We search 9 crystals of space group P4/mbm for one with a density of states near the Fermi level of 0.29 states/eV per atom. A deviation of up to 0.01 states/eV per atom is accepted. Each candidate is calculated in turn with PBE in CP2K. For each candidate, earlier calculations provide the mean nearest-neighbour distance. The table collects these values.

| candidate | mean nearest-neighbour distance (Å) |
|---|---|
| Hf2Ni2Sn | 2.6442 |
| Sc2InNi2 | 2.6572 |
| LiY2Si2 | 2.7015 |
| LiHg2Si2 | 2.6042 |
| Nb3B2 | 2.2308 |
| La2InNi2 | 2.8246 |
| Y2MgGe2 | 2.7899 |
| LiRh2Si2 | 2.5116 |
| Lu2InNi2 | 2.7144 |

Among crystals of space group P4/mbm, a larger mean nearest-neighbour distance mostly goes with a higher density of states near the Fermi level. Earlier results show this. We use it to choose the next candidate.

The first candidate is LiY2Si2. Its density of states near the Fermi level comes out at 0.61 states/eV per atom. The value lies above the target. So the next candidate should have a smaller mean nearest-neighbour distance. We take Nb3B2, whose mean nearest-neighbour distance is 2.2308 Å. The result is 0.29 states/eV per atom. This value is close enough to 0.29 states/eV per atom. The search is complete after two runs.